Looking through crystals of space group Pmn2_1 to match a required maximum atomic spin moment

The question was which of 10 crystals of space group Pmn2_1 would reach a maximum atomic spin moment of 1.34 μB, to within 0.05 μB. To answer it, the maximum atomic spin moment was calculated for one candidate after another with PBEsol, using the unnamed plane-wave code.

Before the search, the density of states near the Fermi level of each candidate was collected from earlier calculations:

```
candidate  DOS within 0.2 eV of the Fermi level (states/eV per atom)
NbMnGa2                                                         0.58
ScVSn2                                                          0.70
MnCoSeC                                                         0.47
FeIrTeC                                                         0.59
FeRuCS                                                          0.69
MnFeP2                                                          0.62
MnCoTeC                                                         0.56
MnFeB2                                                          0.54
FeSbTeC                                                         0.66
FeCoB2                                                          0.63
```

Since earlier results for crystals of space group Pmn2_1 mostly paired a higher density of states near the Fermi level with a smaller maximum atomic spin moment, this was used to decide which candidate to try.

First, NbMnGa2 was calculated, giving a maximum atomic spin moment of 2.10 μB.

The value was too high. The next candidate therefore had a higher density of states near the Fermi level: ScVSn2, with 0.70 states/eV per atom, which gave 1.34 μB.

This crystal was therefore the one sought, found after two runs.